## Search among crystals of space group Pm that contain oxygen for a wanted longitudinal speed of sound

The aim is to identify, among 13 crystals of space group Pm that contain oxygen, one with a longitudinal speed of sound of 6.0 km/s (within 0.1 km/s), calculating candidates one after another with MACE-MPA-0+D3(BJ) in MACE. The mean atomic mass is already known for every candidate and is listed below.

| candidate | mean atomic mass (u) |
|---|---|
| Ta3SbO10 | 58.90 |
| Li6AsPO8 | 17.22 |
| Mg2Zn5CdO8 | 38.49 |
| Mg3Zn4CdO8 | 35.93 |
| CsRb3As4O8 | 51.06 |
| SiGe2SnO8 | 35.00 |
| ZnCdBi4O12 | 66.98 |
| Hf2GeSnO8 | 56.36 |
| MgZn2GaInO6 | 39.60 |
| Zr3HfO8 | 48.35 |
| Ba2SeSO6 | 48.17 |
| MgZn2Sn3O6 | 50.60 |
| Mg2ZnCdO4 | 36.30 |

Among crystals of space group Pm that contain oxygen, a higher mean atomic mass has mostly gone with a lower longitudinal speed of sound in earlier results, and the choice of candidates follows this trend.

To begin, Hf2GeSnO8 is taken, giving a longitudinal speed of sound of 4.9 km/s. Since the value is below the target, the next choice is Ba2SeSO6, whose mean atomic mass is lower at 48.17 u. The result is 4.3 km/s. This step, to Ba2SeSO6, took the result away from the target despite the rule of thumb, and the mean atomic mass is therefore not all that matters. Since the value is below the target, the next choice is SiGe2SnO8, whose mean atomic mass is lower at 35.00 u. The result is 8.2 km/s. Joining the last two results by a straight line gives an estimated mean atomic mass of about 42.43 u, and MgZn2GaInO6, with 39.60 u, is the closest candidate left. Its result is 6.0 km/s. The search thus ends with this crystal, which meets the target within the tolerance.